## La2ScAlO6 (I4/m): finding the biaxial strain in the (001) plane that gives the wanted effective electron mass

At what biaxial strain in the (001) plane does the effective electron mass of La2ScAlO6 (I4/m) reach 0.67 mₑ, within 0.01 mₑ? We answer this with r2SCAN calculations in VASP 6.6.1. The calculations can be done at 0, +1, +2 and +3 %. No other settings are available.

First run: at +1 %, we get 0.70 mₑ.

Too high. We do not yet know which way the setting should move. A second run at 0 % gives 0.67 mₑ.

The search ends here, after two runs, since this result meets the target within the tolerance.